Which of 10 crystals that contain platinum has a band gap of 1.44 eV, within 0.10 eV? Calculations in GPAW with HSE06@PBE answer this, one candidate after another. The geometries come from an earlier relaxation with PBE, a separate method.

For every candidate, the mean atomic mass is known beforehand. The following table gives it.

```
candidate     structure  mean atomic mass (u)
CsRbPtBr3Cl3        R3m                  84.4
Rb2PtCl6          Fm-3m                  64.3
BaPt2Te3       P4_12_12                 151.7
BaPt2S3        P4_12_12                 103.9
CsPt2Se3           R-3m                 126.7
BaPt2Se3       P4_12_12                 127.4
Rb2PtS2            Immm                  86.0
K2PtI6            Fm-3m                 115.0
Sr3CaPtO6          R-3c                  54.0
Sr3ZnPtO6          R-3c                  56.3
```

Within crystals that contain platinum, crystals with a higher mean atomic mass mostly show a smaller band gap. This comes from earlier results. It guides which candidate we try. The first crystal tried is Rb2PtCl6. The result is 3.31 eV. The result is too high. The search moves to a higher mean atomic mass. The next candidate is CsPt2Se3, at 126.7 u. It yields 1.71 eV. A linear estimate from the last two results points to a mean atomic mass of about 137.2 u. The closest remaining candidate is BaPt2Se3, with 127.4 u. Its result is 1.63 eV. This is above the target. A higher mean atomic mass should help. BaPt2Te3 has a mean atomic mass of 151.7 u, and its result is 1.39 eV. The result lies within the tolerance. So this is the crystal sought.